Among 17 crystals that contain antimony, we want one whose estimated Vickers hardness comes to 16.35 GPa, within 0.50 GPa. Calculations run one candidate at a time with r2SCAN in VASP 6.6.1.

Earlier calculations give the volume per atom of each candidate, listed below.

```
candidate     structure  volume per atom (Å³)
Ga3SbAs2           P3m1                  24.8
AlGa3SbP3          Amm2                  22.4
Al2GaSb3           P3m1                  29.3
B2SbAs              R3m                  16.0
In2SbAs           P-4m2                  31.8
In4SbP3           P-43m                  27.9
AlGa2Sb3         C222_1                  29.1
Ga3SbAsP             Cm                  23.7
Al4SbAsP2         P-42m                  23.1
B2SbAs            P-4m2                  15.9
AlGa3SbAs3          R3m                  24.3
In4Sb3P            Pmm2                  32.7
Al2GaSbP2          P3m1                  23.2
Al3Sb2As           Imm2                  27.2
Ga3SbP2            P3m1                  22.9
Al3SbAs2          I-4m2                  25.0
Al2Ga2Sb2AsP         Pm                  25.3
```

For crystals that contain antimony, earlier calculations suggest that the volume per atom and the estimated Vickers hardness tend to move in opposite directions: a larger volume per atom mostly means a lower estimated Vickers hardness. That guides which candidate to try.

Our first calculation is for Ga3SbAsP and gives 6.84 GPa. That is too low, so a crystal with a smaller volume per atom is next: B2SbAs (P-4m2), whose volume per atom is 15.9 Å³. It gives 16.35 GPa. With that, the crystal we were after is found, after two runs.